The aim is to find the thickness of a film with (10-10) faces at which the minimum direct gap of Cs2ZrF6 (P-3m1) equals 6.845 eV to within 0.006 eV. I use LDA calculations carried out with CP2K 2026.2. The settings available to me were 5.4, 10.7, 16.1 and 21.4 Å, and I have no results in between.

A first calculation at 10.7 Å results in 6.807 eV. This is too low, and a single run does not show which direction to take, so I run a second calculation at 16.1 Å. It gives 6.834 eV.

The change was in the right direction yet too small. I move further, to 21.4 Å, and obtain 6.848 eV. This matches the target of 6.845 eV within the tolerance, so I stopped the search after three runs.

For completeness, I list every run in the sequence in which it was carried out.

```
thickness (Å)  minimum direct gap (eV)
10.7                             6.807
16.1                             6.834
21.4                             6.848
```